Searching among crystals of space group P4/nmm for a given mean nearest-neighbour distance

The question was which of 11 crystals of space group P4/nmm would reach a mean nearest-neighbour distance of 2.6696 Å, to within 0.0300 Å. To answer it, the mean nearest-neighbour distance was calculated for one candidate after another with SevenNet-0, using SevenNet.

The table below gives the mean atomic mass of every candidate, which was known before the search.

| candidate | mean atomic mass (u) |
|---|---|
| NiRuGe | 77.5 |
| TaWSi4 | 79.5 |
| MoO3 | 36.0 |
| ScAlN2 | 25.0 |
| Al4CuRu | 45.4 |
| PbBrF | 102.0 |
| CuPbOF | 76.4 |
| LaFeSi | 74.3 |
| LaCoSi | 75.3 |
| ZrPtP2 | 87.1 |
| SrAgSF | 61.6 |

Since earlier results for crystals of space group P4/nmm mostly paired a higher mean atomic mass with a larger mean nearest-neighbour distance, this was used to decide which candidate to try.

For the first candidate, NiRuGe, the mean nearest-neighbour distance was 2.4012 Å. This was too low, so a crystal with a higher mean atomic mass was chosen next: PbBrF, whose mean atomic mass was 102.0 u. It gave 2.7879 Å. From a straight line through the last two results, the target corresponded to a mean atomic mass of about 94.5 u. Among the candidates left, ZrPtP2 was nearest at 87.1 u. Its result was 2.6092 Å. After three runs, the search ended without a match. Based on the results so far and the rule that guided the search, the wanted crystal should have had a mean atomic mass between 87.1 u and 102.0 u, but none of the untried candidates fell in that range. The closest result was that of ZrPtP2, at 2.6092 Å.